We want to find the share of Si replaced by Sn at which Si2GeN4 (I-42d) has an effective electron mass of 0.144 mₑ, to within 0.010 mₑ, using LDA calculations in CP2K. Calculations are available only at the following settings: 25, 50, 75 and 100 %.

At 75 %, the first run gives 0.211 mₑ. Being above the target, this result calls for a second run to find the trend. At 50 % we obtain 0.288 mₑ.

From a linear estimate based on the last two runs, the target should be reached near 97 %. The closest setting we can use is 100 %, and it yields 0.147 mₑ. This is close enough to 0.144 mₑ to end the search, which took three runs in total.